**The work function of films with (001) faces that contain boron: a targeted search**

Which of 14 films with (001) faces that contain boron has a work function of 5.17 eV, within 0.05 eV? We answer this by calculating one candidate at a time with PBEsol in VASP.

The following table gives, for each candidate, the mean nearest-neighbour distance as found in earlier calculations.

| candidate | crystal structure | film | mean nearest-neighbour distance (Å) |
|---|---|---|---|
| Ta2FeNiB4(001) | – | 8 Å, Fe at the surface | 1.9867 |
| Li2Pt3B(001) | P4_332 | 6.8 Å | 2.2432 |
| Al2Fe5B3(001) | – | 7 Å, Al at the surface | 2.0228 |
| MnFe3B4(001) | – | 8 Å, Mn at the surface | 1.9163 |
| Pd3B(001) | Pnma | 4.8 Å | 2.0416 |
| NiB(001) | Cmcm | 7.4 Å | 1.9257 |
| Ni3B2P(001) | – | 9 Å, P at the surface | 2.0000 |
| Co2MoB4(001) | Immm | 6.2 Å | 1.9253 |
| AlMoB(001) | Cmcm | 4.6 Å | 2.1328 |
| FeCoMoB4(001) | – | 12 Å, Fe at the surface | 1.9331 |
| TaB(001) | Cmcm | 4.7 Å | 2.0646 |
| Cr2MoB3(001) | – | 9 Å, Mo at the surface | 1.9556 |
| GdB12(001) | Fm-3m | 11.2 Å | 1.7632 |
| Fe5B3P2(001) | – | 7 Å, P at the surface | 2.0121 |

Earlier results for films with (001) faces that contain boron show that those with a larger mean nearest-neighbour distance mostly have a smaller work function. This guides the choice of the next candidate.

Run 1: FeCoMoB4(001), which gives 4.71 eV. We are below the target and go to a smaller mean nearest-neighbour distance: the calculation for GdB12(001), with a mean nearest-neighbour distance of 1.7632 Å, yields 5.25 eV. Since we are above the target, we move to a larger mean nearest-neighbour distance. Co2MoB4(001), at 1.9253 Å, gives 5.17 eV. The search is complete: this is the crystal we were after, found after three runs.